## Screening crystals of four elements for a given formation energy

Problem: which of 12 crystals of four elements has a formation energy of -1.530 eV/atom within 0.100 eV/atom? The formation energy is calculated one candidate at a time with LDA in VASP.

Values of volume per atom for the candidates, from earlier calculations:

| candidate | structure | volume per atom (Å³) |
|---|---|---|
| GaInSbAs | P3m1 | 27.6 |
| Hf2WMoO8 | Cmmm | 11.7 |
| Cs2CdSe2O6 | R-3m | 17.5 |
| Zn2AlAgS4 | I-42m | 19.4 |
| TiZnWO6 | Cm | 11.3 |
| BaHfAl2O6 | R32 | 10.4 |
| W2MoSi3Ge3 | C2 | 13.9 |
| BaCaVO4 | I4mm | 13.0 |
| ZrHfVN3 | P-3m1 | 10.4 |
| Mg2ZnCdO4 | P3m1 | 12.5 |
| TaAlCuAg | F-43m | 14.9 |
| Cs2NiAsI | Ima2 | 34.8 |

Earlier results for crystals of four elements show that those with a larger volume per atom mostly have a higher formation energy. This guides the choice of the next candidate.

Starting with Hf2WMoO8, the calculated formation energy is -2.962 eV/atom. Too low. Next: Zn2AlAgS4, with a larger volume per atom (19.4 Å³). Result: -0.861 eV/atom. A straight line through the last two results puts the target at a volume per atom of about 16.9 Å³. Of the crystals left, Cs2CdSe2O6 comes nearest, with 17.5 Å³, and gives -1.563 eV/atom. This crystal is the one sought, and the search ends after three runs.